This section seeks the biaxial strain in the (0001) plane that brings the strain normal to the plane of InCuTe2 (R3m) to 0.57 %, within 0.10 %. The calculations are done with PBEsol in VASP. Only the settings -1.6, -0.8, +0.8 and +1.6 % were available for the runs.

With -1.6 % as the first setting, the result is 1.09 %.

It is known that a crystal that is stretched in a plane usually gets thinner across it. With the present value too high, the next run therefore uses +0.8 %, which yields -0.51 %.

The last two runs, joined by a straight line, place the target at about -0.82 %. At -0.8 %, the nearest setting to that, the result is 0.53 %.

Here the tolerance is met, and the search stops after three runs in total.